# Which of the crystals that contain gallium meets a set lattice thermal conductivity at 300 K

Which of 10 crystals that contain gallium has a lattice thermal conductivity at 300 K of 12.84 W/(m K), within 1.00 W/(m K)? We calculate the lattice thermal conductivity at 300 K one candidate at a time with PBEsol in the unnamed code. From earlier calculations, the Debye temperature of every candidate is already known:

```json
[
  {"candidate": "AlGaBiAs", "structure": "P3m1", "elastic Debye temperature (K)": 230.0},
  {"candidate": "AlGa2InSb4", "structure": "P3m1", "elastic Debye temperature (K)": 231.5},
  {"candidate": "Ga3In5Sb8", "structure": "I-4m2", "elastic Debye temperature (K)": 206.1},
  {"candidate": "Al2Ga2InP5", "structure": "Imm2", "elastic Debye temperature (K)": 420.0},
  {"candidate": "Al4GaAs5", "structure": "I-4", "elastic Debye temperature (K)": 368.9},
  {"candidate": "AlGaIn4As6", "structure": "P3m1", "elastic Debye temperature (K)": 260.9},
  {"candidate": "Ga2InSb3", "structure": "Imm2", "elastic Debye temperature (K)": 229.9},
  {"candidate": "GaIn2Bi3", "structure": "I-4m2", "elastic Debye temperature (K)": 146.6},
  {"candidate": "Ga2SbAs", "structure": "P3m1", "elastic Debye temperature (K)": 283.7},
  {"candidate": "GaP", "structure": "zinc blende", "elastic Debye temperature (K)": 433.9}
]
```

Earlier results for crystals that contain gallium show that those with a higher Debye temperature mostly have a higher lattice thermal conductivity at 300 K. This guides the choice of candidates. We start with Ga2SbAs, which gives 15.44 W/(m K). Too high. Moving to a lower Debye temperature, we try AlGaIn4As6 (260.9 K) and get 12.35 W/(m K). Here the search ends, since this is the crystal that was looked for.